Picking one of the point defects in crystals that contain sulfur by its change in volume per atom

The task is to find, among 12 point defects in crystals that contain sulfur, a crystal with a change in volume per atom of -1.9 % give or take 0.3 %. We work through the candidates one by one, using WC in SIESTA. For each candidate, the distance to the site's neighbours is already known from earlier calculations. The values are collected in the following table.

| candidate | crystal structure | defect | mean distance to neighbours (Å) |
|---|---|---|---|
| Hf4S7O | P1 | 7.14% Cl | 2.64 |
| Zn4Cd2SeS5 | P3m1 | Cu-doped, cell of 36 atoms | 2.35 |
| PtS | P4_2/mmc | Bi-doped, cell of 32 atoms | 2.69 |
| NaH3SO5 | Cc | 10% N | 1.06 |
| Zn2CdS3 | P3m1 | Cu-doped, cell of 24 atoms | 2.26 |
| ZnCu2GeS4 | I-42m | 12.5% Cl | 2.52 |
| Zn4SeS3 | Pm | 25% Ga | 2.50 |
| Zn8SeS7 | P3m1 | 4.76% Cl | 2.51 |
| Mg3ZnS4 | Pm-3m | Al-doped, cell of 32 atoms | 2.50 |
| TaPbS2 | P6_3/mmc | 25% O | 2.19 |
| ZnCu2GeSe2S2 | Pmn2_1 | 25% I | 2.74 |
| ZnHgS2 | P6_3mc | In-doped, cell of 32 atoms | 2.52 |

Among point defects in crystals that contain sulfur, a larger distance to the site's neighbours usually goes with a larger change in volume per atom, according to earlier results. This helps us decide which candidate to try next. We begin with Bi-doped PtS, which gives 3.3 %. The result is above the target. We therefore move to a smaller distance to the site's neighbours and try TaPbS2 with 25% O (2.19 Å), which gives -8.2 %. That is too low, so next we take a crystal with a larger distance to the site's neighbours: Hf4S7O with 7.14% Cl, whose distance to the site's neighbours is 2.64 Å. It gives -0.1 %. We are too high, which points to a crystal with a smaller distance to the site's neighbours. With 2.50 Å, Zn4SeS3 with 25% Ga fits, and it gives 5.3 %. The result for Zn4SeS3 with 25% Ga moved away from the target, against the rule of thumb, so distance to the site's neighbours is not all that matters. The search goes on. We are too high, which points to a crystal with a smaller distance to the site's neighbours. With 2.26 Å, Cu-doped Zn2CdS3 fits, and it gives -3.2 %. A straight line through the last two results puts the target at a distance to the site's neighbours of about 2.30 Å. Of the candidates left, Cu-doped Zn4Cd2SeS5 comes nearest (2.35 Å), and it gives -2.0 %. This is the crystal that meets the target, found after six runs.